At which pressure does the lattice parameter a of ZnSi2GeN4 (I-4) come to 4.687 Å, within 0.002 Å? This is determined below with PBEsol in VASP 6.6.1. The settings considered here are restricted to 0, 1.5, 3 and 6 GPa.

An initial run is made at 0 GPa and results in 4.691 Å. It is known that pressure usually shortens the lattice parameters. With the current value too high, the calculation was therefore repeated at 3 GPa, which yielded 4.670 Å.

As 0 GPa and 3 GPa give values on either side of the target, the setting 1.5 GPa between them is examined, yielding 4.680 Å. No setting was found that meets the target. The results for 0 GPa and 1.5 GPa, which are adjacent, enclose 4.687 Å, yet both lie outside the tolerance. The nearest value, 4.691 Å, is obtained with 0 GPa, and a straight line between the two results reaches the target at roughly 0.5 GPa.

In the table below, the runs are reproduced in the order in which they were made.

<table>
<tr><th>pressure (GPa)</th><th>a (Å)</th></tr>
<tr><td>0</td><td>4.691</td></tr>
<tr><td>3</td><td>4.670</td></tr>
<tr><td>1.5</td><td>4.680</td></tr>
</table>